### Which of the palladium-doped crystals that contain gold reaches a target change in volume per atom

The target is a change in volume per atom of -0.21 %, with a tolerance of 0.04 %. We compute candidates from 10 palladium-doped crystals that contain gold one after the other, using PBEsol in VASP 6.6.1. Before the search starts, we list the distance to the site's neighbours of each candidate from earlier calculations.

\begin{tabular}{lrrr}
\hline
candidate & crystal structure & defect & mean distance to neighbours (Å) \\
\hline
SrAuSi3 & I4mm & Pd-doped, cell of 25 atoms & 2.4240 \\
Zr3Au & Pm-3n & Pd-doped, cell of 32 atoms & 3.0310 \\
Au2P3 & C2/m & Pd-doped, cell of 30 atoms & 2.3133 \\
Ti6AuIr & Pm-3 & Pd-doped, cell of 32 atoms & 2.7822 \\
YAgAu4 & F-43m & Pd-doped, cell of 24 atoms & 2.6908 \\
Al2CuAu & P2\_1/m & Pd-doped, cell of 32 atoms & 2.7342 \\
Al2Au & antifluorite & Pd-doped, cell of 24 atoms & 2.5431 \\
Ta6AgAu & Pm-3 & Pd-doped, cell of 32 atoms & 2.8774 \\
AuSb2 & Pa-3 & Pd-doped, cell of 24 atoms & 2.6858 \\
Ag3Au & P6\_3/mmc & Pd-doped, cell of 24 atoms & 2.8474 \\
\hline
\end{tabular}

The choice follows a trend seen in earlier results for palladium-doped crystals that contain gold. Those with a larger distance to the site's neighbours mostly also have a larger change in volume per atom.

1. We begin with Pd-doped Al2CuAu and find -0.95 %.
2. The result lies below the target. We move to a larger distance to the site's neighbours and choose Pd-doped Zr3Au (3.0310 Å), which yields -0.20 %.

The calculation for Pd-doped Zr3Au gives -0.20 %, which lies within the tolerance. The search ends after two runs.